We searched for the biaxial strain in the (001) plane that gave Si2GeN4 (P2_1/m) a minimum direct gap of 3.639 eV, within 0.020 eV. The calculations used GFN1-xTB in tblite. We could run the calculations at -2, -1, 0, +1 and +2 % and at no other settings.

At 0 %, the first run gave 3.884 eV. This was too high. With one run only, the direction was unknown. A run at −2 % gave 3.995 eV. The result moved away from the target. A run at +2 %, on the other side, gave 3.632 eV. The target was 3.639 eV, and this result fell within the tolerance. The search ended. By interpolation, exactly 3.639 eV corresponded to about +1.94 %.